**Finding a crystal with a given elastic constant C11 among crystals of space group R3m**

Using PET-MAD-S 1.6 in UPET, we look through 12 crystals of space group R3m one by one for an elastic constant C11 of 67 GPa, within 10 GPa. We already have the volumes per atom of all the candidates from earlier work:

```json
[
  {"candidate": "RuWC", "volume per atom (Å³)": 11.59},
  {"candidate": "Ga2In2SbP3", "volume per atom (Å³)": 24.93},
  {"candidate": "Al3In2P4N", "volume per atom (Å³)": 20.34},
  {"candidate": "Ga7Sb5As2", "volume per atom (Å³)": 27.15},
  {"candidate": "Cd3Pt2Sn", "volume per atom (Å³)": 21.76},
  {"candidate": "ZnHg4Se5", "volume per atom (Å³)": 28.31},
  {"candidate": "WSiC2", "volume per atom (Å³)": 11.40},
  {"candidate": "GaIn4Sb2P3", "volume per atom (Å³)": 28.12},
  {"candidate": "Cu5SeS4", "volume per atom (Å³)": 17.78},
  {"candidate": "InAgSn", "volume per atom (Å³)": 23.13},
  {"candidate": "Ti4MoC2N3", "volume per atom (Å³)": 9.87},
  {"candidate": "SrTa3C6", "volume per atom (Å³)": 12.42}
]
```

Previous results for crystals of space group R3m point to a trend: a larger volume per atom mostly comes with a lower elastic constant C11. The search follows this trend.

A first calculation, for SrTa3C6, yields an elastic constant C11 of 293 GPa.

This is above the target, so we move to a crystal with a larger volume per atom, namely Cd3Pt2Sn (21.76 Å³), which gives 117 GPa.

The linear estimate from the last two results is a volume per atom of about 24.41 Å³. The closest remaining candidate is Ga2In2SbP3, at 24.93 Å³, which gives 100 GPa.

Since the value is too high, a crystal with a larger volume per atom comes next. That is Ga7Sb5As2, at 27.15 Å³, and it yields 100 GPa.

Too high, then, so we look for a larger volume per atom and pick ZnHg4Se5 (28.31 Å³). The result is 70 GPa.

That makes this the crystal we were after, and the search is complete.